### A target bulk modulus among crystals of space group Pmm2

This part records a search among 12 crystals of space group Pmm2 for a bulk modulus of 38.0 GPa, within 2.0 GPa. Each candidate was calculated on its own with PBE in SIESTA 5.4.2.

For reference, this table shows the formation energy of each candidate from earlier calculations.

```
candidate   formation energy (eV/atom)
NaZn2TlF6                        -2.40
AlInSbP                          -0.23
InBAsP                            0.11
Hg4Te3S                          -0.27
SrCdPCl                          -1.13
CaCdPCl                          -1.13
Zn2Hg2Te3S                       -0.36
Cu3SbP                            0.17
LuZrHf2                           0.03
AlInBiP                          -0.10
LaZrHf2                           0.21
RbLaSeO                          -2.09
```

In my earlier results for crystals of space group Pmm2, those with a higher formation energy mostly also have a higher bulk modulus. I used this to guide the choice, but only within crystals of space group Pmm2.

I calculated AlInSbP first. The result was 54.7 GPa. The value lies above the target, so I went on to SrCdPCl, whose formation energy is lower (-1.13 eV/atom). It gave 38.5 GPa. That matches the target of 38.0 GPa within the tolerance, which makes this crystal the one sought. The search took two runs.